The question here is which biaxial strain in the (0001) plane brings the Fermi velocity of MoN (NiAs type) to 7.332 ×10⁵ m/s within 0.009 ×10⁵ m/s. It is answered with r2SCAN calculations in VASP. Before these calculations, the structures were relaxed with a different method, PBEsol. At settings other than -1, -0.5, 0, +0.5 and +1 %, no runs could be done.

At +1 %, the first calculation gives 7.234 ×10⁵ m/s. With the first run at the limit of the range and its value too low, only the settings on the far side were left to try. +0.5 % came next and gave 7.306 ×10⁵ m/s.

This moved toward the target without reaching it, so we go further to 0 %, which gives 7.350 ×10⁵ m/s. The neighbouring settings 0 % and +0.5 % gave results on either side of 7.332 ×10⁵ m/s, but neither came within the tolerance. The closer of the two was 0 %, with 7.350 ×10⁵ m/s. A straight line between the two results reaches 7.332 ×10⁵ m/s at about +0.20 %.